This entry records a search among 13 crystals of space group R-3m that contain silicon for one with a density of states near the Fermi level of 0.82 states/eV per atom, within 0.02 states/eV per atom. Candidates are calculated one after another with LDA, using SIESTA 5.4.2. Each candidate's mean atomic mass is available beforehand and is given in the table.

| candidate | mean atomic mass (u) |
|---|---|
| BaSi2 | 64.50 |
| FeNiPt2Si2 | 93.48 |
| NiIrSi4 | 60.54 |
| NiPdPt2Si2 | 101.91 |
| CoPdMo2Si2 | 68.90 |
| CoNiMo2Si2 | 60.95 |
| TiNiSi4 | 36.48 |
| CoNiPt2Si2 | 93.99 |
| SrSi2 | 47.93 |
| CoPtMo2Si2 | 83.68 |
| Mo2SiC | 58.00 |
| NiPt2RuSi2 | 101.02 |
| Si7Ge | 33.65 |

In earlier results for crystals of space group R-3m that contain silicon, those with a higher mean atomic mass have mostly had a higher density of states near the Fermi level. This trend, which holds for crystals of space group R-3m that contain silicon, is used to guide the choice.

Starting with CoPdMo2Si2, the result is 0.65 states/eV per atom.

Since this lies below the target, the next candidate is CoPtMo2Si2, with a higher mean atomic mass of 83.68 u. It gives 0.82 states/eV per atom.

This is the crystal being sought, so the search ends here.